Reaching a chosen change in volume per atom in Mn (fcc) by adjusting pressure

We want to find the pressure at which Mn (fcc) attains a change in volume per atom of -1.515 %, to within 0.100 %. This is done with a series of calculations using PET-OMAD-S in UPET 0.3.1. Runs can be made at 2, 4, 6 and 8 GPa, but not at values in between or beyond these.

Starting at 8 GPa, we obtain -2.794 %. An extreme setting was used for the first run, and the value it produced is too low. This leaves settings on one side only, and the natural next step is 4 GPa. That run gives -1.478 %. With this result inside the tolerance, the search stops, having taken two runs in total. The runs, interpolated, put the setting for exactly -1.515 % at approximately 4.11 GPa.